A crystal with a chosen formation energy from among crystals that contain yttrium

Among 9 crystals that contain yttrium, we look for one whose formation energy comes to -3.4026 eV/atom within 0.0900 eV/atom, calculating the formation energy with PBEsol in the unnamed code for one candidate after another.

The volume per atom of each candidate is already known from earlier calculations and is listed in the following table.

<table>
<tr><th>candidate</th><th>structure</th><th>volume per atom (Å³)</th></tr>
<tr><td>Y2InCu3O6</td><td>C2/m</td><td>14.6</td></tr>
<tr><td>LuYAl2O6</td><td>Pmma</td><td>10.0</td></tr>
<tr><td>YSc2AlN4</td><td>I4/mmm</td><td>11.4</td></tr>
<tr><td>YSc3O6</td><td>Pmn2_1</td><td>10.8</td></tr>
<tr><td>YNb3Mn3Ge6</td><td>P6mm</td><td>16.1</td></tr>
<tr><td>CeYAg2Se4</td><td>C2/m</td><td>23.4</td></tr>
<tr><td>YSc2AlO6</td><td>P-6m2</td><td>12.1</td></tr>
<tr><td>GdYCuO4</td><td>Cmcm</td><td>12.3</td></tr>
<tr><td>LaYTa2O8</td><td>C2</td><td>12.8</td></tr>
</table>

Previous calculations on crystals that contain yttrium indicate that the formation energy is mostly higher where the volume per atom is larger. This relation, limited to crystals that contain yttrium, is used to choose the next candidate.

The search starts with LaYTa2O8, and the result is -3.3038 eV/atom. As the last result is too high, we move to GdYCuO4, whose volume per atom is smaller at 12.3 Å³, and obtain -2.7384 eV/atom. Contrary to the rule of thumb, GdYCuO4 takes the result further from the target, which shows that the volume per atom is not the only factor at work. We continue the search all the same. Being too high, this points towards a smaller volume per atom. The candidate LuYAl2O6, with a volume per atom of 10.0 Å³, gives -3.3655 eV/atom. This meets the target -3.4026 eV/atom within the tolerance, and the search among the crystals concludes after three runs.